At what pressure does the minimum optical phonon frequency of WMoSe2S2 (P-6m2) reach 23.9 cm⁻¹, to within 0.5 cm⁻¹? We answer this with SevenNet-l3i5+D3(BJ) calculations in SevenNet. Since calculations could be done at 0, 2, 4, 6 and 8 GPa only, the question must be answered among these values.

Starting at 0 GPa, we find 18.8 cm⁻¹. Too low at the outermost setting: the remaining candidates all lie on one side. Moving to 2 GPa, we obtain 24.0 cm⁻¹.

This lies within the tolerance, so 23.9 cm⁻¹ counts as reached after two runs in total. For the record, interpolating between the runs gives about 1.96 GPa as the setting for exactly 23.9 cm⁻¹.